We have 11 films with (11-20) faces that contain copper and want one whose work function is 3.763 eV, plus or minus 0.070 eV. One candidate at a time, we calculate it with PBE in GPAW. From earlier calculations, we already know the mean nearest-neighbour distance of each candidate:

| candidate | crystal structure | film | mean nearest-neighbour distance (Å) |
|---|---|---|---|
| Al3CuAg(11-20) | P3m1 | 6.4 Å | 2.566 |
| BaGaCu2(11-20) | R-3m | 6.5 Å | 2.678 |
| Ti2Cu3W(11-20) | – | 8 Å, W at the surface | 2.480 |
| FeCuSe2(11-20) | P3m1 | 5.9 Å | 2.340 |
| CrCuS2(11-20) | R3m | 3.5 Å | 2.251 |
| NaCr2CuSe4(11-20) | – | 8 Å, Cu at the surface | 2.422 |
| ZnCuSeS(11-20) | P3m1 | 7.6 Å | 2.292 |
| Ga3CoCu(11-20) | P3m1 | 6.2 Å | 2.439 |
| LiCuPb(11-20) | P6_3/mmc | 7.0 Å | 2.753 |
| TiCu(11-20) | WC type | 4.1 Å | 2.604 |
| Ti2AlCu3(11-20) | – | 8 Å, Al at the surface | 2.499 |

We can lean on what is known for films with (11-20) faces that contain copper. There, those with a larger mean nearest-neighbour distance have mostly shown a smaller work function, and this guides the choice.

1. Let's begin with NaCr2CuSe4(11-20). Its work function is 4.999 eV.
2. The value is above the target, so we move to BaGaCu2(11-20), with its larger mean nearest-neighbour distance of 2.678 Å. It gives 2.992 eV.
3. A linear estimate from the last two results points to a mean nearest-neighbour distance of roughly 2.580 Å. So we take Al3CuAg(11-20), whose mean nearest-neighbour distance is 2.566 Å, and get 4.424 eV.
4. The linear estimate says a mean nearest-neighbour distance of about 2.618 Å. The best match left is TiCu(11-20), with 2.604 Å, and it comes out at 3.602 eV.

We've now done four runs, and it's worth stepping back. The pattern in the results, together with the search rule, points to a mean nearest-neighbour distance between 2.566 Å and 2.604 Å. When we check the candidates we haven't run yet, none of them has a value there. So we stop here without a match, and the closest result remains 3.602 eV for TiCu(11-20).